The strain along [0001] under uniaxial stress required for MoN (NiAs type) to have a volume per atom of 10.129 Å³, within a tolerance of 0.010 Å³, is found through a series of PBE calculations in GPAW. Runs can be carried out at -2.4, -1.2, 0, +1.2 and +2.4 %, and at no other setting.

The search begins at -1.2 %, where the result is 9.976 Å³. Physical reasoning fixes the next step. The present value is too low, and stretching a crystal usually gives it more volume, so the search continues with +1.2 %, giving 10.079 Å³. By a linear estimate through the last two points, the target lies at about +2.4 %. The next run therefore uses +2.4 % and gives 10.132 Å³. This value lies within the tolerance of the target, so the search stops here.

The table below collects the runs described above in chronological order.

| strain (%) | volume per atom (Å³) |
|---|---|
| -1.2 | 9.976 |
| 1.2 | 10.079 |
| 2.4 | 10.132 |